### Adjustment of strain along [100] under uniaxial stress to a target mean nearest-neighbour distance in Rb2PtS2 (Immm)

This section determines, by calculation with PBE in SIESTA, the strain along [100] under uniaxial stress that gives Rb2PtS2 (Immm) a mean nearest-neighbour distance of 2.800 Å to within 0.001 Å. At settings other than -3.6, -2.4, -1.2 and 0 %, no runs could be done.

The first run, at 0 %, gives 2.807 Å.
It is known that stretching a crystal usually moves its atoms apart. With the current value too high, the search therefore moves to -1.2 %, where the result is 2.800 Å.
With this value the tolerance is met, and the search is complete.